For BaSrHf2O6 (P4/mmm), I look for the pressure that brings the volume per atom to 14.15 Å³, with a tolerance of 0.04 Å³. Each run is a PBE calculation in Quantum ESPRESSO 7.5. The settings at which I am able to carry out runs are 0, 2.5, 5, 7.5 and 10 GPa.

The first run, at 0 GPa, gives 14.60 Å³. My result is too high at this point. Since pressure lowers the volume per atom, the next setting should be 2.5 GPa. It gives 14.38 Å³.

A linear estimate based on the last two runs gives about 5.1 GPa. Since 5 GPa is the nearest setting available, I run it and find 14.17 Å³. With this I have reached 14.15 Å³ within the tolerance, after three runs in all.